**YCuO2 (P6_3/mmc): setting the mean nearest-neighbour distance by strain along [0001] under uniaxial stress**

The task for YCuO2 (P6_3/mmc) is to find the strain along [0001] under uniaxial stress that brings its mean nearest-neighbour distance to 1.9279 Å, within 0.0010 Å, using HSE06 calculations in the unnamed code. Available settings for the runs: -1.6, -0.8, 0, +0.8 and +1.6 %, and no others.

At +1.6 %, the first calculation returns 1.9478 Å. Because stretching a crystal usually moves its atoms apart, a value that is too high means stepping toward 0 %. Result: 1.9343 Å.

Drawing a straight line through the two latest results puts the target at about -0.76 %, so -0.8 % is used as the nearest available setting. Result: 1.9279 Å. Close enough to 1.9279 Å. Done after three runs.

Every run mentioned above appears in the table below, in run order.

```
strain (%)	mean nearest-neighbour distance (Å)
1.6	1.9478
0	1.9343
-0.8	1.9279
```